I used TASK in VASP to find which of 9 crystals that contain sulfur reaches a band gap of 3.9 eV. The tolerance was 0.1 eV, and each run covered one candidate. The geometries come from an earlier relaxation with HSE06. That is not the method behind the values here. For all candidates, the mean atomic mass is known beforehand:

| candidate | mean atomic mass (u) |
|---|---|
| CuBS2 (I-42d) | 34.6 |
| AlGaTeS2 (Pmm2) | 57.7 |
| Al2TeS2 (I4_1md) | 49.1 |
| MgS (wurtzite) | 28.2 |
| CdS (wurtzite) | 72.2 |
| CdHgS2 (Pna2_1) | 94.3 |
| Ca6SeS5 (P-62m) | 40.0 |
| GaCdCuS3 (Cm) | 57.0 |
| GaCuS2 (R-3m) | 49.3 |

Earlier results for crystals that contain sulfur show that those with a higher mean atomic mass mostly have a smaller band gap. I used that to choose among the candidates.

The search began with GaCuS2. That gives 1.3 eV. This falls short. MgS has a lower mean atomic mass, 28.2 u, so I tried it next. It gives 6.0 eV. From the last two runs, a linear estimate gives a mean atomic mass of roughly 37.6 u. Ca6SeS5 has 40.0 u, the nearest of those left. The result is 3.9 eV. This is the one. The search among the crystals stops here.